For Pt2SnS6 (P-31m), which biaxial strain in the (0001) plane brings the minimum direct gap to 0.85 eV, within 0.03 eV? Each trial is an LDA calculation in GPAW. All structures were first relaxed with PBE+D3(BJ). The calculations here then started from them. The available settings are -2, -1, 0, +1 and +2 %. There are no runs at any other setting.

Starting point: +1 %, which gives 0.73 eV. +2 % next, since the result is too low and a single run shows no direction. It gives 0.61 eV. A linear estimate from the last two runs gives about 0.0 %. The closest available setting is 0 %, and it gives 0.86 eV. Inside the tolerance. The search finishes after three runs.